At which biaxial strain in the (0001) plane does the in-plane stress of Ga2In2Se3S (P3m1) reach −1.092 GPa, within 0.200 GPa? Calculations with PET-MAD-S 1.6+D3(BJ) in UPET answer this. Runs can be performed at -2, -1, +1 and +2 % and at no other setting.

First run: −2 %, with −2.243 GPa. The current value is too low. It is known that more stretching needs more tensile stress, so the search moves to +1 % and obtains 0.966 GPa. The last two runs, joined by a straight line, reach the target at about −0.9 %. The run at −1 %, the nearest setting, yields −1.066 GPa. The target −1.092 GPa is met within the tolerance, which ends the search after three runs.

The table lists every run above in the order in which it was made.

| strain (%) | in-plane stress (GPa) |
|---|---|
| −2 | −2.243 |
| 1 | 0.966 |
| −1 | −1.066 |